Using SCAN in GPAW, we look for the biaxial strain in its plane at which GeSnSe4 (single layer) reaches an electron affinity of 5.40 eV, allowing a deviation of 0.01 eV. The atomic positions and cell shapes had already been relaxed with PBEsol before the present calculations. Runs exist for -2.4, -1.2, 0, +1.2 and +2.4 % and for no other settings, so the question has to be answered on this grid.

A first calculation at 0 % yields 5.55 eV. Too high, then. To learn which way to go, a second run is made at +1.2 %, and it gives 5.61 eV.

A straight line through the last two runs reaches the target at about -3.0 %. The nearest setting available is -2.4 %, which gives 5.40 eV. Since this lies within the tolerance, no further runs are needed. In total the search took three runs.